I wanted to find the strain along [1-100] under uniaxial stress at which HfSe2 (CdI2 type) has a transverse strain of 0.323 % (tolerance 0.030 %), so I ran the unnamed code with rVV10 at several settings. Of all the settings, only -1.6, -0.8, +0.8 and +1.6 % are open to me for runs.

At +1.6 %, the first result was -0.320 %. The value so far was too low. Since a crystal that is stretched in one direction usually shrinks across it, I knew which side to go to, and the next run at -0.8 % gave 0.152 %. The last two runs, joined by a straight line, point to about -1.67 %. I went with -1.6 %, the closest I could do, which gave 0.315 %. This meets the target of 0.323 % within the tolerance, and I ended the search after three runs.